Worked exercise: finding the share of Si replaced by Ge that gives Si3N4 (Fd-3m) a chosen lattice parameter a

Problem: at which share of Si replaced by Ge does the lattice parameter a of Si3N4 (Fd-3m) reach 8.16 Å, within 0.03 Å? We answer this with calculations using r2SCAN in VASP 6.6.1. The allowed settings are 0, 33.3, 50, 83.3 and 100 %, and no others.

Step 1: run at 0 %. The value is 7.73 Å. A first result below the target at the outermost setting leaves only one direction open. The search therefore turns to 50 % and finds 7.99 Å. We draw a straight line through the last two results. It meets the target near 83 %. We run at 83.3 %, the closest setting, and get 8.17 Å. This is within the tolerance. The search ends here.

All runs from this exercise are collected in the following table. The order is the order of calculation.

| share replaced (%) | a (Å) |
|---|---|
| 0 | 7.73 |
| 50 | 7.99 |
| 83.3 | 8.17 |